### Target maximum zone-centre phonon frequency without LO shift among crystals that contain yttrium

It is to be determined which of 11 crystals that contain yttrium reaches a maximum zone-centre phonon frequency without LO shift of 224 cm⁻¹, with a tolerance of 10 cm⁻¹. The calculations are run one candidate at a time in SevenNet, with SevenNet-l3i5.

For reference, mean nearest-neighbour distance is listed below for all candidates, taken from calculations made earlier.

```
candidate         structure  mean nearest-neighbour distance (Å)
YAlO3      cubic perovskite                                 2.01
YAgO2                  R-3m                                 2.14
YP                rock salt                                 2.84
YScAl4                 Pmma                                 2.87
LaYAl2O6                 Pm                                 1.96
YScInN3                Imm2                                 2.31
LaY2AlO6               P3m1                                 2.20
YScAlN3                Imm2                                 2.16
YAlGa2N4                R3m                                 2.15
LaYFe2O6              P-3m1                                 2.04
Y4PClO4                C2/m                                 2.38
```

The candidates were chosen with the help of a trend seen in earlier results for crystals that contain yttrium: where the mean nearest-neighbour distance is larger, the maximum zone-centre phonon frequency without LO shift is mostly lower.

YScInN3 is calculated first, and its maximum zone-centre phonon frequency without LO shift comes out as 525 cm⁻¹.

Since the value is too high, a larger mean nearest-neighbour distance is looked for. YP (2.84 Å) is chosen and gives 218 cm⁻¹.

This crystal is therefore the one that was sought, and the search ends after two runs.